Adjusting thickness of a film with (100) faces to obtain a given ionisation energy for ZrO2 (P4_2/nmc)

This section determines the thickness of a film with (100) faces at which ZrO2 (P4_2/nmc) attains an ionisation energy of 7.41 eV, within 0.02 eV, using PBE0@PBE calculations carried out in GPAW. Relaxation of the crystal structures had been carried out with PBEsol before the present calculations. Calculations are available at 3.6, 7.2, 10.8 and 14.3 Å and at no other settings.

The search opens with a run at 3.6 Å, which gives 7.66 eV. Too high a value from the first run, made at the end of the available range, leaves only one direction open. The next run therefore uses 10.8 Å and gives 7.34 eV. The runs at 3.6 Å and 10.8 Å fall on either side of the target. Accordingly, the next run is placed at 7.2 Å, and it yields 7.42 eV. That is close enough to the target of 7.41 eV, so no further run is needed.